Calculations with PBEsol in VASP 6.6.1, one candidate at a time, are used to find which of 11 crystals that contain lithium has a minimum direct gap of 3.33 eV, within 0.07 eV. Before the search, we gather the volume per atom of each candidate from earlier calculations into a table.

| candidate | structure | volume per atom (Å³) |
|---|---|---|
| LiLaHfTiO6 | F-43m | 12.342 |
| LiLu4ScS8 | F-43m | 22.871 |
| CsLiTa2O6 | R3m | 13.244 |
| Li8GeO6 | P6_3cm | 9.296 |
| LiGaSiO4 | C2/m | 9.454 |
| CsLiS | P4/nmm | 25.062 |
| NaLiAl2O4 | C222_1 | 11.607 |
| Cs3RbLi2In2Br12 | R3m | 31.794 |
| Cs3RbLi2In2Cl12 | R3m | 27.078 |
| Na3LiS4 | P-3m1 | 20.242 |
| Li2ZnSiS4 | I-4 | 19.059 |

Since earlier results for crystals that contain lithium show the minimum direct gap mostly falling as the volume per atom rises, we choose candidates with this in mind.

A calculation for LiLu4ScS8 comes first and yields 1.96 eV. We are below the target, so we move to LiGaSiO4, with a smaller volume per atom of 9.454 Å³. Its result is 3.54 eV. Drawing a straight line through the last two points, we expect the target near a volume per atom of 11.237 Å³. The closest remaining candidate is NaLiAl2O4, at 11.607 Å³, which yields 4.06 eV. This goes against our rule of thumb: NaLiAl2O4 lies further from the target. Clearly the volume per atom does not decide everything, and the search goes on. We are above the target, so we move to Li2ZnSiS4, with a larger volume per atom of 19.059 Å³. Its result is 3.33 eV. This crystal meets the requirement, and we stop here after four runs.